Finding a crystal with a chosen minimum optical phonon frequency among crystals that contain silicon

Our task is to find, among 16 crystals that contain silicon, a crystal whose minimum optical phonon frequency is 32.44 cm⁻¹, within 4.00 cm⁻¹. We use PET-OMat-S in UPET and calculate one candidate after another. Earlier calculations give us the bulk modulus of every candidate, listed here:

| candidate | structure | bulk modulus (GPa) |
|---|---|---|
| RuMoSi | P-62m | 241.9 |
| CoNiRuSi6 | P3m1 | 151.3 |
| TaNiSi2 | Pmm2 | 163.9 |
| Co3PdSi4 | R3 | 199.2 |
| Mo3Si5Ge | Cm | 193.6 |
| TaWSi3Ge | Amm2 | 183.7 |
| CoNi2RuSi8 | P2/m | 159.7 |
| VNi3Si3Ge | Pm | 139.0 |
| Ti3CoSi4 | Pm | 148.9 |
| FePtSiGe | P2_1 | 132.8 |
| Mo10Si3Ge3 | Fmm2 | 216.5 |
| Si3GeSn2N8 | C2 | 190.1 |
| TaNbSiC | R3m | 185.8 |
| Li4SiGeTe6 | Cm | 22.0 |
| Si14GePb | P-4m2 | 77.8 |
| Si3GeSn2 | P3m1 | 53.8 |

Earlier results tell us something useful about crystals that contain silicon: when the bulk modulus is higher, the minimum optical phonon frequency is mostly higher as well. This guides which candidate we pick.

For TaWSi3Ge, the first one we try, the minimum optical phonon frequency is 127.51 cm⁻¹. We are above the target, which points to a lower bulk modulus. The next candidate is Li4SiGeTe6, with a bulk modulus of 22.0 GPa, and it gives 31.68 cm⁻¹. We have found our crystal, so the search is finished.